# Searching crystals of space group P-3m1 that contain silicon for a target longitudinal speed of sound

Which of 9 crystals of space group P-3m1 that contain silicon has a longitudinal speed of sound of 6.19 km/s, to within 0.05 km/s? The longitudinal speed of sound is calculated for one candidate at a time, with PET-OMat-S in UPET. The following table gives the mean nearest-neighbour distance for each candidate, as found in earlier calculations.

```
candidate   mean nearest-neighbour distance (Å)
CoPt2Si6                                 2.3863
Cr2Co2SiGe                               2.3819
Ni7IrSi4                                 2.3438
Al2PdSi2                                 2.4952
CoNi7Si4                                 2.3306
YAl2SiGe                                 2.6070
FeCo2Si6                                 2.3244
BaSi2                                    2.7407
CoIr2Si6                                 2.3807
```

To guide the choice, we rely on earlier results for crystals of space group P-3m1 that contain silicon: where the mean nearest-neighbour distance is larger, the longitudinal speed of sound is mostly lower.

The search begins with Ni7IrSi4, for which the result is 5.88 km/s. This is too low, so the next candidate should have a smaller mean nearest-neighbour distance: FeCo2Si6, with 2.3244 Å. It gives 6.94 km/s. To bring the value down, we pick a crystal with a larger mean nearest-neighbour distance: CoNi7Si4, at 2.3306 Å. This gives 6.28 km/s. Over three runs, no crystal matched. Taking the results and the search rule together, the mean nearest-neighbour distance of the crystal sought ought to lie between 2.3306 Å and 2.3438 Å. No candidate left untried has a value in that range, so the search ends here. The best result was 6.28 km/s, for CoNi7Si4.